Finding the strain along [110] under uniaxial stress that gives Ba2ZrSnO6 (P4/mmm) a wanted volume per atom

Using PBEsol in VASP 6.6.1, the volume per atom of Ba2ZrSnO6 (P4/mmm) is calculated at several values of the strain along [110] under uniaxial stress until it comes to 14.477 Å³, within 0.020 Å³. The available settings are -2, -1, 0, +1 and +2 %. Runs at other values are not possible.

A first calculation at 0 % gives 14.407 Å³. Current value: too low. Because stretching a crystal usually gives it more volume, the search moves toward +2 %. Result: 14.566 Å³.

Drawing a straight line through the last two points puts the target near +0.9 %. We run at +1 %, the closest setting, and get 14.486 Å³. Since this lies within the tolerance, the setting is accepted and the search ends.